The task is to find the strain along [100] under uniaxial stress at which the volume per atom of TiTa (Cmmm) reaches 17.78 Å³, within 0.01 Å³. Calculations with EAM in LAMMPS 22 Jul 2025 answer this. Calculations are available only at -2.4, -1.6, -0.8 and 0 %.

The first run is at -0.8 %. It gives 17.84 Å³. A result that is too high calls for a change of setting. The change is chosen because stretching a crystal usually gives it more volume. -2.4 % is taken next. It yields 17.78 Å³. The tolerance is met. The search took two runs in total.